At which share of S replaced by Te does the density of SiS2 (I-42d) reach 2.23 g/cm³, give or take 0.10 g/cm³? Calculations with PBE in GPAW 26.7.0 can answer that. The possible settings are 0, 25, 50, 75 and 100 %. Runs at other values are not an option.

To begin with, a run at 50 % gives 3.53 g/cm³. It is too high so far, but one run alone cannot tell us which way to move. A second run at 100 % gives 4.46 g/cm³.

Moving that way took the value away from the target. On the other side, at 25 %, the run gives 2.92 g/cm³. The result moved toward the target without reaching it. A run further on, at 0 %, gives 2.20 g/cm³. This meets the target of 2.23 g/cm³ within the tolerance, so no further runs are needed. In all, the search took four runs.